Which pressure gives SnGeSiC (Pmm2) a lattice parameter c of 5.4769 Å, to within 0.0200 Å? This is determined by calculations with PBE+D3 in CP2K. The choice of setting is restricted to 0, 4, 8 and 16 GPa.

Starting at 0 GPa gives 5.6512 Å. Because pressure usually shortens the lattice parameters, a value that is too high calls for a move toward 8 GPa. That run gives 5.4675 Å. This matches the target within tolerance. Two runs in total. By interpolation, the setting for exactly 5.4769 Å is about 7.59 GPa.